### SnSb2Te4 (C2/m): adjusting the share of Te replaced by Se to obtain a set lattice parameter c

I wanted to know at which share of Te replaced by Se the lattice parameter c of SnSb2Te4 (C2/m) would come to 14.215 Å, within 0.030 Å. This was worked out with r2SCAN+rVV10 calculations in VASP. We were able to run the calculations at 0, 8.3, 41.7 and 75 % and at no other settings.

The first setting tried was 41.7 %, and the result was 13.914 Å. The value was below the target. Since one run could not show the direction, a second run was made at 75 %, which gave 13.688 Å.

The change moved away from the target, so I went to the other side, to 0 %. It gave 14.264 Å. A linear estimate from the last two runs put the target at about 6.4 %. The closest setting available was 8.3 %, and the run there gave 14.195 Å. This result was close enough to the target of 14.215 Å, and the search was stopped after four runs.

The runs were recorded in the table below in the same order as they were made.

```
share replaced (%)   c (Å)
41.7                13.914
75                  13.688
0                   14.264
8.3                 14.195
```